# Which biaxial strain in the (001) plane gives LiCl (rock salt) the wanted volume per atom?

Here I looked for the biaxial strain in the (001) plane that gives LiCl (rock salt) a volume per atom of 15.72 Å³, allowing a deviation of 0.04 Å³. All runs used PBE+D3(BJ) in GPAW. One thing to be aware of is that the setting cannot be varied freely. Runs are possible at -2, -1, 0, +1 and +2 % and at no other values.

Starting at 0 %, the value is 15.94 Å³. The current result is too high, and stretching a crystal usually gives it more volume. Putting those two together, the next setting to try was -1 %. It gave 15.73 Å³. This result is within the tolerance, which ends the search.